I want the share of O replaced by P that brings the gap between filled and empty levels of SrSnO3 (Imma) to 0.78 eV, within 0.09 eV, and I find it through mBEEF calculations in VASP 6.6.1. The crystal structures used here had been relaxed beforehand with r2SCAN. Runs are possible at 0, 2.78, 4.17 and 16.67 %, and at no settings outside this list.

At 2.78 %, the first calculation yields 0.97 eV.
The value is above the target. With a single run I cannot tell which direction lowers it, so I try 4.17 % next and get 0.75 eV.
This result is close enough to the target of 0.78 eV, and I end the search after two runs.